The aim is a minimum direct gap of 1.178 eV for Rb6BiAs (P4/mmm), within 0.050 eV, and the pressure needed for it is determined by calculation (HSE06+D3(BJ), the unnamed code). Before the values were calculated, the structures were relaxed with PBE. Only the settings 0, 1.5, 3, 4.5 and 6 GPa are available for the runs.

A first run was made at 0 GPa, giving 0.551 eV.

The first run used an extreme setting and gave too low a value. The search can therefore proceed in one direction only, and 3 GPa is selected next. The result is 1.164 eV. As the target is reached within the tolerance, the search is stopped. Two runs were made in all.